For PbTiO3 (P4mm), we want the biaxial strain in the (110) plane that gives a density of 7.69 g/cm³ within 0.02 g/cm³. Calculations with PBEsol in Quantum ESPRESSO settle this. The set of possible settings is limited to -2, -1, 0, +1 and +2 %.

The first run, at 0 %, gives 7.93 g/cm³. Because stretching a crystal usually lowers its density, a value that is too high calls for +2 % next. This run gives 7.69 g/cm³. That is within the tolerance, which ends the search after two runs.